The task is to find, among 11 point defects in crystals that contain selenium, a crystal with a change in volume per atom of 0.717 %, to within 0.080 %, calculating one candidate at a time with PET-OMat-S+D3(BJ) in UPET 0.3.1. Earlier calculations provide the distance to the site's neighbours for all of the candidates, collected in this table:

| candidate | crystal structure | defect | mean distance to neighbours (Å) |
|---|---|---|---|
| Sn4SeS7 | Pm | Sb-doped, cell of 24 atoms | 2.655 |
| InCdAgSe3 | Cm | Al-doped, cell of 36 atoms | 2.430 |
| Ga3InSe4 | P3m1 | Pb-doped, cell of 32 atoms | 2.747 |
| ZnHgSeS | Pmm2 | Cl-doped, cell of 32 atoms | 2.748 |
| Ga3InSe3S | P3m1 | Cd-doped, +2% biaxial strain in the (0001) plane, cell of 32 atoms | 2.623 |
| W2TeSe3 | P3m1 | 8.33% As | 2.566 |
| GeSn3Se8 | P-3m1 | Ga-doped, cell of 36 atoms | 2.631 |
| ZrHf2Se6 | P-3m1 | Ti-doped, cell of 36 atoms | 2.589 |
| ZrHfSe2S2 | P3m1 | 11.1% In, +2.4% biaxial strain in the (0001) plane | 2.717 |
| GaIn3Te2Se2 | P3m1 | I-doped, cell of 32 atoms | 2.866 |
| MoSeS | P3m1 | 25% Br | 2.682 |

Earlier results for point defects in crystals that contain selenium show that a larger distance to the site's neighbours mostly goes with a larger change in volume per atom, and we use that to pick the next candidate.

First up is Cd-doped Ga3InSe3S, which gives −0.607 %. The value is too low. The next choice is therefore Cl-doped ZnHgSeS, which has a larger distance to the site's neighbours of 2.748 Å, and its result is 0.543 %. We're below the target, so we pick I-doped GaIn3Te2Se2, whose distance to the site's neighbours of 2.866 Å is larger. That gives 0.726 %. That settles it: this crystal is the one we were looking for.